# Screening crystals of space group P4mm for a crystal with a given maximum zone-centre phonon frequency without LO shift

The question here is which of 14 crystals of space group P4mm has a maximum zone-centre phonon frequency without LO shift of 375.86 cm⁻¹, within 20.00 cm⁻¹. The maximum zone-centre phonon frequency without LO shift is calculated with PET-MAD-S 1.6 in UPET, one candidate at a time. Earlier calculations give the volume per atom for every candidate, as listed in the following table.

```
candidate    volume per atom (Å³)
NaSr2SiBr                   42.90
LaYPt4Si4                   17.70
YVCu2Si4                    15.06
Li2Ag2TeSe                  20.59
ReMoO6                      13.46
Zr3Nb3C2N4                  11.75
Mg3Pb3Se4S2                 24.73
SnPbI2F2                    26.51
Li2PbSbP                    23.44
NaSr2CBr                    29.60
Li2Mg2CS                    15.96
Zn4SbAs                     18.83
YHfCu2Si4                   16.41
Ca4InBi                     33.65
```

Earlier results for crystals of space group P4mm show that those with a larger volume per atom mostly have a lower maximum zone-centre phonon frequency without LO shift. This guides the choice of the next candidate. The first candidate is Ca4InBi, and its maximum zone-centre phonon frequency without LO shift comes out as 213.12 cm⁻¹. The result is too low. Following the rule of thumb, we pick SnPbI2F2, which has a smaller volume per atom of 26.51 Å³, and obtain 263.12 cm⁻¹. This is too low, so we turn to a crystal with a smaller volume per atom: Li2Ag2TeSe, with 20.59 Å³. It gives 283.21 cm⁻¹. The value lies below the target, so the next candidate should have a smaller volume per atom. We choose YHfCu2Si4 (16.41 Å³) and obtain 353.56 cm⁻¹. The last two results, taken along a straight line, point to a volume per atom of about 15.08 Å³. Among those left, YVCu2Si4 with 15.06 Å³ is nearest, and it gives 356.63 cm⁻¹. For YVCu2Si4 we obtain 356.63 cm⁻¹, which meets the target. The search needed five runs.